The question here is at which strain along [100] under uniaxial stress the density of W2MoSi6 (C222) reaches 8.705 g/cm³, to within 0.008 g/cm³. We answer it with PBEsol calculations in GPAW 26.7.0. We can run calculations at -1.5, -0.75, 0, +0.75 and +1.5 % and at no other settings.

The first run, at 0 %, gives 8.751 g/cm³. The current value is too high. It is known that stretching a crystal usually lowers its density, so +1.5 % is the sensible next step. The run at +1.5 % gives 8.670 g/cm³. The linear estimate based on the last two results is about +0.85 %, so the next run is at +0.75 %, the nearest available setting. It gives 8.710 g/cm³. That is within the tolerance, and the search is complete.